To identify which of 12 crystals of space group Cm has a formation energy of −1.74 eV/atom, within 0.06 eV/atom, candidates are calculated singly with PBEsol in VASP 6.6.1.

Previously calculated values of mean nearest-neighbour distance are as follows.

\begin{tabular}{lr}
\hline
candidate & mean nearest-neighbour distance (Å) \\
\hline
Cd4Te3Se & 2.7281 \\
Al5In3Sb4P2N2 & 2.2753 \\
SnPbBiSbCl2O4 & 2.3979 \\
K3TaNb2O9 & 2.0918 \\
Ga3InSb3As & 2.5814 \\
YSc4AlInN7 & 2.1830 \\
YSc4Al2N7 & 2.1193 \\
CoNiCu & 2.4213 \\
Cu5TeS4 & 2.2415 \\
Al6Sb3As2P & 2.4798 \\
TaNbC2 & 2.2128 \\
Mg2GePbO4 & 2.0559 \\
\hline
\end{tabular}

As a guide, earlier data on crystals of space group Cm show that the formation energy is mostly higher for those whose mean nearest-neighbour distance is larger.

The calculation for YSc4AlInN7, chosen first, gives a formation energy of −1.55 eV/atom. Too high. Moving to a smaller mean nearest-neighbour distance, the next candidate is YSc4Al2N7 (2.1193 Å), with a result of −1.74 eV/atom. The result agrees with the target of −1.74 eV/atom within the tolerance. The search ends with this crystal.